# Selecting one of the crystals with the rock-salt structure by its band gap

We have 12 crystals with the rock-salt structure. We want one whose band gap is 1.5 eV, give or take 0.2 eV. The band gap comes from rSCAN calculations in VASP, one crystal after another. Before these calculations, the structures had been relaxed with PBEsol. Known in advance: the mean atomic mass of each candidate. Here it is:

```
candidate  mean atomic mass (u)
TaC                       96.48
MgO                       20.15
ZrC                       51.62
TaN                       97.48
SrTe                     107.61
KH                        20.05
SrO                       51.81
ScS                       38.51
AgCl                      71.66
ZnO                       40.69
HfN                       96.25
CaO                       28.04
```

Among crystals with the rock-salt structure, earlier results link mean atomic mass and band gap: those with a higher mean atomic mass mostly have a smaller band gap. This helps us pick. For CaO, the first candidate, the band gap is 4.2 eV. Too high. We move to a higher mean atomic mass and pick AgCl, whose mean atomic mass is 71.66 u. This gives 1.4 eV. So the search ends with this crystal, close enough to 1.5 eV.